Search over shear strain between [110] and [001] for the target minimum direct gap of MgO (rock salt)

This entry tracks a search for the shear strain between [110] and [001] that brings the minimum direct gap of MgO (rock salt) to 5.62 eV, within 0.01 eV, using r2SCAN calculations in the unnamed code. Calculations are available only at the following settings: 0, +1.8, +3.6 and +5.4 %.

The search begins at 0 %, which gives 5.68 eV. The first run sat at one end of the available settings and its value came out too high. That leaves only the settings on one side, so the next run uses +1.8 %, which gives 5.61 eV. The search is finished: the result lies within the tolerance, reached in two runs.